The task is to find, among 12 crystals of space group Amm2 that contain arsenic, one with a formation energy of -0.198 eV/atom within 0.020 eV/atom. The formation energy is calculated with LDA in GPAW 26.7.0, candidate by candidate.

The candidates and their known mean atomic masses are listed below.

```
candidate	mean atomic mass (u)
Al2In4B2Sb3As5	79.7
Al2In4B2Sb7As	91.4
Ga5In3As8	80.8
Al4AsP3	34.5
Al4SbAs3	56.8
Al5In3As8	67.4
Ga2In2SbAs3	89.5
Al4SbAs2P	51.3
Al2In2SbAs3	78.8
Al2In4B2SbAs7	73.8
Al4As3P	45.5
Al4GaIn3As8	70.1
```

Earlier results for crystals of space group Amm2 that contain arsenic show that those with a higher mean atomic mass mostly have a higher formation energy. This guides the choice. Run 1, Al4SbAs3: -0.364 eV/atom. Too low. We move to a higher mean atomic mass and take Al4GaIn3As8 (70.1 u), which gives -0.343 eV/atom. This is too low, so next is a crystal with a higher mean atomic mass: Ga5In3As8, with 80.8 u. It gives -0.260 eV/atom. A straight line through the last two results puts the target at a mean atomic mass of about 88.8 u. Of the remaining candidates, Ga2In2SbAs3 comes nearest (89.5 u) and gives -0.190 eV/atom. With the target, -0.198 eV/atom, met, this is the crystal sought. The search ends after four runs.